Goal: among 10 crystals of space group R3, find one with an effective hole mass of 2.21 mₑ, within 0.03 mₑ. Effective hole mass is calculated one candidate at a time with revTPSS in VASP. Structures were relaxed beforehand with r2SCAN. Earlier calculations supply band gap for all candidates, listed below.

| candidate | band gap (eV) |
|---|---|
| Cd2BiSbO6 | 1.79 |
| AlFe2BiO6 | 0.74 |
| Sc2AlBiO6 | 2.56 |
| Li2TaBiO6 | 1.84 |
| ZnSn2PbO6 | 0.98 |
| MgZnSn2O6 | 1.93 |
| CdSbO3 | 1.32 |
| Zr3Si3N8 | 2.49 |
| LiTiSnBiO6 | 2.32 |
| BaCaScNbO6 | 3.33 |

Among crystals of space group R3, earlier results link a larger band gap to a larger effective hole mass in most cases. The search uses this to pick the next candidate. Starting with Li2TaBiO6, the effective hole mass comes out as 2.07 mₑ. Result too low. Next candidate MgZnSn2O6, band gap 1.93 eV, larger than before. Result 1.81 mₑ. The result for MgZnSn2O6 moved away from the target, against the rule of thumb. Band gap is not all that counts. Result too low. Next candidate Sc2AlBiO6, band gap 2.56 eV, larger than before. Result 2.44 mₑ. The last two points, joined by a straight line, reach the target at band gap ≈ 2.33 eV. Next LiTiSnBiO6 (2.32 eV): 2.21 mₑ. This crystal meets the target within tolerance. The search stops here.